# Search over strain along [100] under uniaxial stress for a target transverse strain of Si4GeSnN8 (Pm)

The question is which strain along [100] under uniaxial stress brings the transverse strain of Si4GeSnN8 (Pm) to −0.55 % within 0.06 %. It is answered by runs with PET-OMAD-S in UPET. The available settings are limited to -2.4, -1.2, +1.2 and +2.4 %.

The search begins at −1.2 %, which gives 0.28 %.
So far the value is too high. It is known that a crystal that is stretched in one direction usually shrinks across it. This points to +1.2 % as the next setting. The result is −0.28 %.
Joined by a straight line, the last two runs reach the target at about +2.4 %. So the next run is at +2.4 %, the nearest setting available. It gives −0.56 %.
The result is close enough to the target. No further runs are needed.